### Selecting from films with (11-20) faces that contain copper by work function

Which of 10 films with (11-20) faces that contain copper has a work function of 4.32 eV, to within 0.05 eV? To answer this, the work function is calculated for one candidate at a time, with r2SCAN in the unnamed code. Each candidate's mean nearest-neighbour distance, known from earlier work of this kind, is given in the table that follows.

```
candidate	crystal structure	film	mean nearest-neighbour distance (Å)
Al3Cu3Ag(11-20)	R3m	6.9 Å	2.5509
CuSiAsS(11-20)	R3m	5.6 Å	2.2116
ScInCu(11-20)	P6_3/mmc	9.0 Å	2.6993
ZnCu(11-20)	R-3m	7.9 Å	2.4941
La2CoCuO6(11-20)	R-3	5.5 Å	1.9410
CuGeAsSe(11-20)	R3m	5.9 Å	2.3741
InCuO2(11-20)	P3m1	7.0 Å	1.9648
Al6Cu3Ir(11-20)	P3m1	4.1 Å	2.4640
CuAuSn2(11-20)	P312	7.3 Å	2.6301
Al3Cu2(11-20)	P-3m1	6.1 Å	2.4782
```

The choice is guided by earlier results for films with (11-20) faces that contain copper, in which those with a larger mean nearest-neighbour distance mostly have a smaller work function. First, CuGeAsSe(11-20) is calculated, giving 5.29 eV. The result is above the target. We therefore move to a larger mean nearest-neighbour distance and take ScInCu(11-20) (2.6993 Å), which gives 4.34 eV. This is the crystal that was sought, so the search stops after two runs.